The pressure required for SiPbS4 (I-4) to have a mean nearest-neighbour distance of 2.187 Å, within a tolerance of 0.001 Å, is found through a series of PBEsol calculations in VASP. Calculations are available only at the settings 0, 1.5, 3 and 6 GPa.

The search begins at 0 GPa, where the result is 2.193 Å. The value obtained so far is too high. Since pressure usually brings the atoms closer together, the next run uses 1.5 GPa, which gives 2.187 Å. This value lies within the tolerance of the target, so the search stops here.